# Screening crystals that contain magnesium by minimum direct gap

Which of 9 crystals that contain magnesium has a minimum direct gap of 0.687 eV, within 0.090 eV? We calculate the minimum direct gap for one candidate at a time with LDA in FLEUR. The calculations start from structures that had already been relaxed with PBEsol.

Each candidate comes with a known mean atomic mass, as listed below.

<table>
<tr><th>candidate</th><th>mean atomic mass (u)</th></tr>
<tr><td>MgZn2CdO4 (P3m1)</td><td>41.43</td></tr>
<tr><td>MgZnO2 (I-42d)</td><td>30.42</td></tr>
<tr><td>MgO (P6_3/mmc)</td><td>20.15</td></tr>
<tr><td>NaMgAs (P4/nmm)</td><td>40.74</td></tr>
<tr><td>KMgF3 (cubic perovskite)</td><td>24.08</td></tr>
<tr><td>BaMg2Bi2 (P-3m1)</td><td>120.78</td></tr>
<tr><td>NaLaMg4Bi4 (P2/m)</td><td>109.50</td></tr>
<tr><td>Mg5ZnSe6 (Cmmm)</td><td>55.06</td></tr>
<tr><td>MgCdTe2 (P3m1)</td><td>97.98</td></tr>
</table>

For crystals that contain magnesium, earlier results suggest that the minimum direct gap is mostly smaller where the mean atomic mass is higher. We let this guide the search.

We start with KMgF3, which gives 7.290 eV. That is too high, so next comes a crystal with a higher mean atomic mass: BaMg2Bi2, whose mean atomic mass is 120.78 u. It gives 0.542 eV. A straight line through the last two results puts the target at a mean atomic mass of about 118.70 u. Of the candidates left, NaLaMg4Bi4 comes nearest (109.50 u), and it gives 0.505 eV. The result for NaLaMg4Bi4 moved away from the target, against the rule of thumb, so the mean atomic mass is not all that counts. We carry on with the search. To bring the result up, we choose Mg5ZnSe6, whose mean atomic mass is lower at 55.06 u. The calculation gives 0.699 eV. The value agrees with the target within the tolerance, and the search is complete after four runs.